The question is which of 9 crystals of space group P1 that contain sulfur has a band gap of 2.05 eV, within 0.04 eV. The band gap is calculated for one candidate at a time with HSE06@PBE in GPAW. Structural relaxation had been performed separately, with r2SCAN, before the values reported here were computed. The table below gives the known mean atomic mass of every candidate.

| candidate | mean atomic mass (u) |
|---|---|
| Zn2Ag4Si2S5O3 | 51.7 |
| Zn3Cd2HgS6 | 67.8 |
| Ba4Se3S5 | 78.9 |
| Cd12TeSeS10 | 78.2 |
| CdAg2HgAs2S6 | 72.6 |
| Mg7Zn2CdSe4S6 | 46.1 |
| Na4Mg2SeS3 | 31.6 |
| ZnAg2HgAs2S6 | 68.7 |
| CdHg5S6 | 109.0 |

In earlier results for crystals of space group P1 that contain sulfur, the mean atomic masses and band gaps mostly move in opposite directions: a higher mean atomic mass goes with a smaller band gap. The search draws on this.

For CdAg2HgAs2S6, the first candidate, the result is 2.21 eV.

The result lies above the target. Moving to a higher mean atomic mass, the next candidate is Ba4Se3S5 (78.9 u), which gives 2.17 eV.

To bring the result down, a candidate with a higher mean atomic mass is needed. The next calculation is for CdHg5S6, with a mean atomic mass of 109.0 u, and gives 2.06 eV.

This crystal is therefore the one sought, and the search ends here.